Here the search runs over 11 crystals of space group R-3m that contain oxygen. The aim is a band gap of 1.456 eV, within 0.200 eV, and each candidate is calculated separately with G0W0@PBE in VASP. A word on the structures: they were relaxed with PBEsol before the calculations reported here.

The following table lists the known mean atomic mass of every candidate.

```
candidate  mean atomic mass (u)
LaOF                         58
AgAu3O2                     122
K2Sn2O3                      52
Rb2Sn2O3                     65
KCoO2                        33
NaTlO2                       65
NaCu3O2                      41
Zr3SiO8                      36
YOF                          41
MgO2                         19
LiAlO2                       16
```

The choice is guided by what earlier results show for crystals of space group R-3m that contain oxygen: a higher mean atomic mass usually comes with a smaller band gap.

First we calculate MgO2, which gives 5.544 eV. This is too high, so the next candidate should have a higher mean atomic mass: LaOF, with a mean atomic mass of 58 u. It gives 6.962 eV. Against expectation, LaOF ends up further from the target. The mean atomic mass is a guide, not a law, and the search continues. Since the value is too high, the next candidate is AgAu3O2, with a higher mean atomic mass of 122 u. Its result is 1.572 eV. Its result lies within the tolerance of the target, so this is the crystal sought, found after three runs.